### Search over strain along [001] under uniaxial stress for a target density in NbAl3 (I4/mmm)

At which strain along [001] under uniaxial stress does the density of NbAl3 (I4/mmm) reach 4.412 g/cm³, within 0.006 g/cm³? Calculations with PW91 in ABINIT 10.8.3 answer this question. At present, runs can be set up at 0, +1.2, +2.4 and +3.6 % only.

The first run, at 0 %, gives 4.492 g/cm³. It is known that stretching a crystal usually lowers its density. As the current value is too high, the next setting is +2.4 %, and it gives 4.412 g/cm³. The target of 4.412 g/cm³ is met within the tolerance, and no further runs are needed.